Picking one of the crystals that contain germanium by its minimum direct gap

I was looking for one among 14 crystals that contain germanium with a minimum direct gap of 3.9 eV, to within 0.1 eV. Each candidate was calculated in turn in VASP 6.6.1 using LDA. The geometries came from an earlier relaxation with r2SCAN. The table below gives the known mean atomic mass of each candidate.

| candidate | mean atomic mass (u) |
|---|---|
| SiGe2 (I4_1/amd) | 57.8 |
| GeO2 (C222_1) | 34.9 |
| GeSiC2 (P-4m2) | 31.2 |
| SiGe5 (I-4m2) | 65.2 |
| GeO2 (P6_222) | 34.9 |
| Ba2SiGeO6 (Fm-3m) | 47.1 |
| Y2HfGeO7 (Cm) | 49.2 |
| Si3Ge4Sn (Pmm2) | 61.7 |
| CsKGe2Br6 (Pm) | 79.7 |
| SiGe (wurtzite) | 50.4 |
| ScGaSiGeO7 (P1) | 29.8 |
| SiGeO4 (P2) | 27.5 |
| SiGe5 (Imm2) | 65.2 |
| ZnCu2GeSe2S2 (Pmn2_1) | 60.9 |

I relied on a trend seen in earlier results for crystals that contain germanium: a higher mean atomic mass mostly came with a smaller minimum direct gap. First I calculated CsKGe2Br6. Its minimum direct gap was 3.0 eV. That was too low, so I took a crystal with a lower mean atomic mass next: SiGe5 (Imm2), with a mean atomic mass of 65.2 u. It gave 0.4 eV. The step to SiGe5 (Imm2) led away from the target, against expectation, so the mean atomic mass did not tell the whole story. The search continued. Since the value was too low, I went for ScGaSiGeO7, with a lower mean atomic mass of 29.8 u. It came out at 3.9 eV. Since that was close enough to 3.9 eV, this crystal was the one sought.